**Selecting crystals that contain phosphorus by density of states near the Fermi level**

The target is a density of states near the Fermi level of 0.688 states/eV per atom, within 0.020 states/eV per atom, among 8 crystals that contain phosphorus. Each candidate is calculated in turn with LDA, using Quantum ESPRESSO 7.5. Structural relaxation preceded these calculations and was done with rev-vdW-DF2.

The mean atomic mass of each candidate is already known:

| candidate | mean atomic mass (u) |
|---|---|
| NbPC (R-3m) | 45.30 |
| RuWP2Cl2 (P-6m2) | 69.63 |
| Mn2AsP2 (P6_3/mmc) | 49.35 |
| GaBPN (P-6m2) | 31.38 |
| AlPN2 (Pmma) | 21.49 |
| HgSiPN (P-6m2) | 68.41 |
| WPBr (P-6m2) | 98.24 |
| MnPTe3 (C2/m) | 93.74 |

Earlier results for crystals that contain phosphorus show that those with a higher mean atomic mass mostly have a higher density of states near the Fermi level. This guides the choice among the candidates.

1. A first calculation, for GaBPN, yields 0.246 states/eV per atom.
2. With the result too low, WPBr is chosen for its higher mean atomic mass of 98.24 u. It returns 0.875 states/eV per atom.
3. A straight line through the last two results puts the target at a mean atomic mass of about 78.36 u. Of the remaining candidates, RuWP2Cl2 comes nearest (69.63 u) and gives 0.465 states/eV per atom.
4. Linear estimate: a mean atomic mass near 85.19 u. The closest remaining candidate is MnPTe3, at 93.74 u, with a result of 0.466 states/eV per atom.

No match was found. Judging by the results gathered and the rule used to steer the search, the expected mean atomic mass lies between 93.74 u and 98.24 u, but none of the candidates not yet tried falls within it. Of the crystals computed, WPBr came closest, at 0.875 states/eV per atom.